Searching crystals of space group Pm that contain arsenic for a wanted mean nearest-neighbour distance

We have 11 crystals of space group Pm that contain arsenic. We want one with a mean nearest-neighbour distance of 2.564 Å, give or take 0.010 Å. Each candidate is calculated in turn with r2SCAN in VASP 6.6.1.

We already know the mean atomic mass of every candidate. It is listed below:

| candidate | mean atomic mass (u) |
|---|---|
| Ga6Sb2AsP3 | 69.1 |
| Al4In2As5P | 61.9 |
| AlGa2As2P | 57.9 |
| Ga2In2AsP3 | 67.1 |
| Si5SnAs8 | 61.3 |
| Al2In3AsP2N2 | 56.3 |
| In2AsP | 83.9 |
| AlIn7Sb2As6 | 95.2 |
| Al3Ga3Sb4As2 | 77.2 |
| Al7Ga2InSb6As4 | 73.7 |
| AlIn7Sb7As | 109.9 |

For crystals of space group Pm that contain arsenic, mean atomic mass and mean nearest-neighbour distance tend to rise together. A higher mean atomic mass mostly means a larger mean nearest-neighbour distance. This trend steers the search.

The search begins with Al4In2As5P, which gives 2.460 Å. Too low. The next choice is Al7Ga2InSb6As4, whose mean atomic mass is higher, at 73.7 u. Its result is 2.568 Å. That crystal meets the target of 2.564 Å. The search ends after two runs.